### Finding the biaxial strain in the (11-20) plane that gives ScAl2GaO6 (R3) its wanted in-plane stress

This search targets an in-plane stress of -5.52 GPa, within 0.50 GPa, for ScAl2GaO6 (R3). The variable is the biaxial strain in the (11-20) plane, and MACE-MPA-0 calculations in MACE supply each value. Only the settings -1.6, -0.8, +0.8 and +1.6 % enter the calculations, so the answer must come from among them.

At +0.8 %, the first calculation yields 2.65 GPa. The current result is too high, and more stretching needs more tensile stress. The next run therefore uses -0.8 % and yields -2.83 GPa. A linear estimate places the target at about -1.59 %. Taking the nearest available setting, -1.6 %, we obtain -5.85 GPa. The value now falls within the tolerance, which ends the search after three runs.